Which biaxial strain in the (110) plane brings the density of GaMo4Se8 (F-43m) to 7.036 g/cm³, give or take 0.020 g/cm³? The answer comes from PBEsol calculations in the unnamed plane-wave code. At present, the runs are limited to -2.4, -1.2, 0, +1.2 and +2.4 %.

Starting at 0 % gives a value of 6.957 g/cm³. It is known that stretching a crystal usually lowers its density. With the current value too low, the next setting is −1.2 %, and it gives 7.031 g/cm³. That result is close enough to 7.036 g/cm³, and the search stops after two runs.